## Finding a target elastic constant C11 among crystals of space group I4/mmm that contain oxygen

The task: find, among 11 crystals of space group I4/mmm that contain oxygen, one with an elastic constant C11 of 190 GPa, to within 5 GPa. Each candidate is calculated separately with SevenNet-l3i5 in SevenNet 0.13.0.

Each candidate's mean nearest-neighbour distance has been calculated before. The values are listed below.

| candidate | mean nearest-neighbour distance (Å) |
|---|---|
| Ba5Se4O | 3.072 |
| Sr2Ti2P2OF2 | 2.378 |
| Mg3In2O5F2 | 2.084 |
| Eu3In2O5F2 | 2.299 |
| In2TeO2 | 2.426 |
| Sr2SiO4 | 2.041 |
| Na2PbO2 | 2.250 |
| TiSn2N2O | 2.168 |
| Sr2AgO4 | 2.152 |
| Ba2Sr2P2O | 2.823 |
| La2AsO2 | 2.584 |

For crystals of space group I4/mmm that contain oxygen, a larger mean nearest-neighbour distance mostly means a lower elastic constant C11. We use this to choose the next candidate.

First candidate: In2TeO2. Result: 122 GPa.

The result is below the target. Next: a crystal with a smaller mean nearest-neighbour distance, namely Sr2SiO4 (2.041 Å). Result: 191 GPa.

So this is the crystal we were looking for.